## The in-plane stress of Fe2CoNi2Pt5 (P4mm) as a function of biaxial strain in the (100) plane

Calculations with PET-OMat-S, run in UPET, are used to locate the biaxial strain in the (100) plane at which the in-plane stress of Fe2CoNi2Pt5 (P4mm) comes to 3.78 GPa, with a tolerance of 0.30 GPa. Calculations are available at -1, -0.5, +0.5 and +1 % and at no other settings.

The search opens with a run at +0.5 %, which gives 1.86 GPa.
It is known that more stretching needs more tensile stress. Given a value that is too low, the search turns to +1 %, where the result is 3.66 GPa.
That is close enough to the target of 3.78 GPa, so no further run is needed.